# The density of states near the Fermi level across crystals of space group P4mm that contain carbon and how to locate a target value

Which of these 10 crystals of space group P4mm that contain carbon has a density of states near the Fermi level of 0.408 states/eV per atom, within 0.020 states/eV per atom? We calculate the density of states near the Fermi level with PBEsol in VASP, one candidate at a time. The table below lists the volume per atom of each candidate, taken from earlier calculations.

```
candidate    volume per atom (Å³)
Ca2LaPC                     24.56
Zr2Nb2CN                    14.75
BaPd2CS                     17.83
Zn2Fe3Co3C2                 10.19
Cd2Fe3Co3C2                 10.99
HfV3CN3                      9.46
ScFeBC                      10.59
BaPd2SeC                    18.89
Mg2Fe3Co3C2                 10.57
Na2Ni2CS                    17.09
```

Among crystals of space group P4mm that contain carbon, a larger volume per atom has mostly gone with a lower density of states near the Fermi level in earlier results. This tells us where to look first.

1. We start with BaPd2CS. Its density of states near the Fermi level is 0.334 states/eV per atom.
2. That is too low, so we turn to a crystal with a smaller volume per atom: Zr2Nb2CN, with 14.75 Å³. It gives 0.687 states/eV per atom.
3. The linear estimate gives a volume per atom of about 17.18 Å³. The nearest candidate left is Na2Ni2CS, whose volume per atom is 17.09 Å³, and its result is 0.449 states/eV per atom.

After three runs, the search ends without a match. The results so far, together with the rule that guided the search, place the wanted crystal at a volume per atom between 17.09 Å³ and 17.83 Å³, but none of the untried candidates falls in that range. The closest result was that of Na2Ni2CS, at 0.449 states/eV per atom.